# Si5Sn3 (Pm): share of Sn replaced by Ge required for a given Young's modulus

Task: find the share of Sn replaced by Ge at which the Young's modulus of Si5Sn3 (Pm) reaches 75 GPa, within 2 GPa. Calculations use MACE-MPA-0 in MACE. Only 0, 33.3, 66.7 and 100 % are available as settings for the runs.

Run 1 at 66.7 %: 96 GPa. Since the value is too high and one run does not show the trend, the next run is at 33.3 %. Result: 82 GPa. The last step went the right way but not far enough. The next run, at 0 %, gives 71 GPa. No available setting meets the target. Settings 0 % and 33.3 % are adjacent and bracket 75 GPa, yet both miss it by more than the tolerance. Closest result: 0 %, with 71 GPa. A straight line between the two results crosses the target near 12 %.